### Candidates for a given formation energy among crystals of space group Pm that contain sulfur

It is to be found which of 13 crystals of space group Pm that contain sulfur reaches a formation energy of -1.49 eV/atom to within 0.05 eV/atom. For this, PET-MAD-S 1.6+D3(BJ) calculations in UPET are run on one candidate at a time. For each candidate, the mean nearest-neighbour distance has been determined in earlier calculations. These values are collected in the table below.

| candidate | mean nearest-neighbour distance (Å) |
|---|---|
| Bi2Sb2Te2SeS3 | 2.7890 |
| Mg3ZnSeS3 | 2.3994 |
| Bi2Sb2TeSe3S2 | 2.7883 |
| Sb4Se3SI4 | 2.7675 |
| Sb4Se3S3 | 2.5752 |
| BaSr7Zn4S12 | 2.5560 |
| Bi2Sb2Te3S3 | 2.7981 |
| As4Se3SI4 | 2.5750 |
| Bi3SbTe3S3 | 2.8846 |
| In4TeS3 | 2.5721 |
| MgZn2CdS4 | 2.3599 |
| Bi4Se3SI4 | 2.8680 |
| Sn4SeS7 | 2.5753 |

In choosing candidates, use is made of earlier results for crystals of space group Pm that contain sulfur, in which a higher formation energy was mostly found where the mean nearest-neighbour distance was larger. A first calculation was made for Bi2Sb2Te3S3, giving -0.28 eV/atom. That is too high, so the next candidate should have a smaller mean nearest-neighbour distance: Mg3ZnSeS3, with a mean nearest-neighbour distance of 2.3994 Å. It gives -1.50 eV/atom. The result matches the target, -1.49 eV/atom, and this crystal is accepted. The search is completed after two runs.